Setting the band gap of InAlN2 (P-6m2) by adjusting the pressure

The aim is to find the pressure giving InAlN2 (P-6m2) a band gap of 0.802 eV, accurate to 0.010 eV. Each run is a PBE+rVV10L calculation in VASP. The crystal structures were relaxed beforehand with r2SCAN. Only the settings 0, 4, 8 and 16 GPa are available for runs.

At 8 GPa, the first value obtained is 0.828 eV. This is above the target. With only one point, the direction is not yet clear, so we try 0 GPa next, which gives 0.688 eV. Since the results at 0 GPa and 8 GPa bracket the target, we try 4 GPa, which lies between them, and get 0.761 eV. The target of 0.802 eV sits between the values for the adjacent settings 4 GPa and 8 GPa, and neither lies within the tolerance. The search therefore stops with no setting found. The best of the two is 8 GPa, at 0.828 eV, and linear interpolation suggests the target would be reached at about 6.4 GPa.